### Matching a target density of CaMg2 (P6_3/mmc) through adjustment of the share of Ca replaced by Sr

For CaMg2 (P6_3/mmc), the share of Ca replaced by Sr is to be found at which the density equals 2.34 g/cm³ within 0.03 g/cm³. To this end, a series of calculations is performed in VASP 6.6.1 with PBEsol. Runs were possible at 0, 25, 50, 75 and 100 % only, and the discussion below is confined to these settings.

Beginning at 50 %, the first run returns 2.15 g/cm³. The result is too low. Since one run alone does not indicate the direction in which to proceed, a further calculation follows at 75 %, which yields 2.32 g/cm³. This lies within the tolerance, and the search therefore ends after two runs.